**Looking for the pressure that gives Tl3BiF6 (Fm-3m) the wanted density**

We want the density of Tl3BiF6 (Fm-3m) at 6.99 g/cm³, within 0.02 g/cm³, and need the pressure that gets us there. Method: PBE, program: GPAW. The available settings are limited to 0, 0.5, 1 and 2 GPa, and the answer must be sought among these.

At 0 GPa the first run comes out at 6.58 g/cm³. With the value too low and knowing that pressure raises the density, we step over to 0.5 GPa. That run gives 6.70 g/cm³. A straight line through the last two runs hits the target at about 1.71 GPa. The nearest available setting is 2 GPa, which gives 6.99 g/cm³. Close enough to 6.99 g/cm³, so we're done.